Selection of a crystal with a given ionisation energy from sheets that contain oxygen

An ionisation energy of 5.9 eV, to within 0.2 eV, is sought among 10 sheets that contain oxygen. One candidate at a time is calculated with PBE+D3(BJ) in the unnamed code.

The mean nearest-neighbour distance of each candidate is known from earlier calculations and is listed in the following table.

```
candidate          form  mean nearest-neighbour distance (Å)
HgSO4      single layer                                 1.60
V2O5       single layer                                 1.70
Bi2S2O     single layer                                 2.50
LaYI2O2    single layer                                 2.65
Sn2PbO3        2 layers                                 2.22
CdMoTeO6   single layer                                 1.87
WMoO4          5 layers                                 2.03
NiO2           2 layers                                 1.88
ZnSn2O3    single layer                                 2.10
MgSn2O3        2 layers                                 2.11
```

For sheets that contain oxygen, a lower ionisation energy has mostly been found together with a larger mean nearest-neighbour distance in earlier results, and candidates are chosen on this basis. The first crystal calculated is NiO2, with an ionisation energy of 8.0 eV. Since the result is too high, a larger mean nearest-neighbour distance is required. The candidate Sn2PbO3 (2.22 Å) gives 4.1 eV. A straight line through the last two results puts the target at a mean nearest-neighbour distance of about 2.06 Å. Of the remaining candidates, WMoO4 comes nearest (2.03 Å) and gives 6.2 eV. By a straight line through the last two points, the target lies near a mean nearest-neighbour distance of 2.06 Å. ZnSn2O3, with 2.10 Å, comes closest and gives 5.2 eV. On the basis of the results obtained and the rule by which the search was guided, the wanted crystal is expected to have a mean nearest-neighbour distance between 2.03 Å and 2.10 Å. No untried candidate falls within this range, and the search is therefore closed without a match. The closest result, 6.2 eV, was obtained for WMoO4.